## Selection of crystals of space group P-3m1 by effective electron mass

The search looked for an effective electron mass of 0.191 mₑ, within 0.030 mₑ, among 13 crystals of space group P-3m1. Each candidate was calculated in turn in GPAW at the PBE level. The minimum direct gap of each candidate, known from earlier calculations, was as follows.

\begin{tabular}{lr}
\hline
candidate & minimum direct gap (eV) \\
\hline
ScGaCu2O4 & 1.33 \\
BaSrMg4As4 & 1.39 \\
TiSiO4 & 3.28 \\
Rb2PtC2 & 1.12 \\
RbLiCu2Te2 & 0.71 \\
Ba2SrSn3O9 & 0.81 \\
K2BaS2 & 2.75 \\
BaLi2S2 & 3.06 \\
Cs2GaAgCl6 & 2.30 \\
Ba2SrHf3O9 & 3.82 \\
LiInTl2Cl6 & 3.56 \\
RbAgCl2 & 2.59 \\
HgSnPb4S6 & 0.39 \\
\hline
\end{tabular}

Among crystals of space group P-3m1, a larger minimum direct gap had mostly gone with a larger effective electron mass in earlier results. The choice was guided by this.

For the first candidate, BaSrMg4As4, the result was 0.479 mₑ. A candidate with a smaller minimum direct gap was needed because the result was too high. HgSnPb4S6, with 0.39 eV, gave 0.170 mₑ. With this result the crystal sought was found, and no further candidates were calculated.